This example shows how to search for the biaxial strain in the (001) plane that brings the effective hole mass of Li2CdSnS4 (Pmn2_1) to 0.74 mₑ, within 0.01 mₑ. Each run is a PBEsol calculation in the unnamed code. Only the following settings are available for the runs: 0, +1.2, +2.4 and +3.6 %.

A first run at +2.4 % returns 0.57 mₑ. That is too low, and a single run cannot tell us which way to go, so we make a second run at +3.6 %. It gives 0.56 mₑ.

The last step went the wrong way, so we try +1.2 %, on the other side. It gives 0.58 mₑ. We moved in the right direction, but not by enough. The next run is further on, at 0 %, and gives 0.74 mₑ. The result is close enough to the target value of 0.74 mₑ, so no further runs are needed.

For reference, here are all of the runs from this example, in the order we made them.

| strain (%) | hole mass (mₑ) |
|---|---|
| 2.4 | 0.57 |
| 3.6 | 0.56 |
| 1.2 | 0.58 |
| 0 | 0.74 |